Question: which strain along [0001] under uniaxial stress gives TiNbCrN3 (P-3m1) a density of 6.615 g/cm³, within 0.004 g/cm³? It is answered by runs with PET-OMat-S in UPET 0.3.1. The setting must be one of 0, +1.2, +2.4 and +3.6 %, as no other runs are possible.

Run one is made at 0 % and gives 6.646 g/cm³. Next step: +2.4 %, chosen because the value is too high and stretching a crystal usually lowers its density. This run gives 6.590 g/cm³. The straight line through the last two points meets the target near +1.3 %. Next, then, is +1.2 %, with 6.617 g/cm³. That result is close enough to the target of 6.615 g/cm³, and the search stops after three runs.

Each run mentioned above appears in the following table, in the order it was made.

| strain (%) | density (g/cm³) |
|---|---|
| 0 | 6.646 |
| 2.4 | 6.590 |
| 1.2 | 6.617 |